ScAl3O6 (Cm): the share of Al replaced by In is sought at which the band gap equals 2.3 eV within 0.1 eV. Runs use SCAN in VASP. Runs are available only at 0, 33.3, 66.7 and 100 %.

At 66.7 % the result is 2.8 eV. This is above the target. To find which way to go, a second run follows at 0 %. It gives 4.9 eV. The value moved away from the target, so the next run is on the other side, at 100 %. It gives 2.4 eV. This is within tolerance. The search ends.